At which pressure does the density of La2AlFeO6 (Fm-3m) reach 6.77 g/cm³, within 0.01 g/cm³? We answer this with SevenNet-0 calculations in SevenNet. Keep in mind that runs can be done at 0, 2.5, 5 and 7.5 GPa and nowhere in between.

The search begins at 0 GPa, which gives 6.49 g/cm³. The value is too low. Since pressure raises the density, the next setting to try is 5 GPa, which gives 6.68 g/cm³. From the last two runs, a linear estimate puts the target at about 7.4 GPa. At 7.5 GPa, the nearest available setting, the result is 6.77 g/cm³. This meets the target within the tolerance, and the search ends.